This part asks at which strain along [1-100] under uniaxial stress the mean nearest-neighbour distance of CaSi2 (R-3m) comes to 2.649 Å, with a tolerance of 0.002 Å. To answer this, calculations were run with PET-OMat-S in UPET 0.3.1. Only a fixed set of settings is available for the runs, namely -2.4, -1.2, 0, +1.2 and +2.4 %.

Starting at +1.2 %, the calculated value is 2.654 Å.

Because stretching a crystal usually moves its atoms apart, and the value at this point is too high, it makes sense to move to 0 %. This run gave 2.650 Å.

With this value inside the tolerance, the search is finished.